The question is which of 11 crystals of space group R-3m reaches a density of 5.7 g/cm³, to within 0.3 g/cm³. Each candidate is calculated separately with PBE, using VASP. For every candidate, the mean atomic mass is already known. It is listed in the table below.

\begin{tabular}{lr}
\hline
candidate & mean atomic mass (u) \\
\hline
ZnBr & 73 \\
RbNaP3 & 40 \\
Tl3H2 & 123 \\
InSb2As3 & 97 \\
B2Bi3 & 130 \\
Os2H & 127 \\
TbW2Si3 & 102 \\
Cu3O2 & 45 \\
RbBr2 & 82 \\
Sn3As & 108 \\
In2B3 & 52 \\
\hline
\end{tabular}

The choice is guided by earlier results for crystals of space group R-3m. In these, the crystals with a higher mean atomic mass mostly also have a higher density.

Starting with In2B3, we obtain 6.6 g/cm³.

To lower the result, we choose a lower mean atomic mass. The candidate Cu3O2 (45 u) gives 5.5 g/cm³.

This result is within the tolerance, so this is the crystal being sought.